Finding the biaxial strain in the (0001) plane that gives GaBN2 (P3m1) the wanted minimum direct gap

The target is a minimum direct gap of 3.017 eV for GaBN2 (P3m1), within 0.010 eV, and the setting to be found is the biaxial strain in the (0001) plane. All runs use PBEsol in VASP. Only the settings -0.8, 0, +0.8 and +1.6 % can be used for the calculations.

We start at +1.6 %, which gives 3.074 eV. The starting setting sat at the edge of what is available, and the value it produced is too high. That leaves only settings on one side. Running +0.8 % next gives 3.019 eV. That is within the accepted range of the target, so the search finishes here.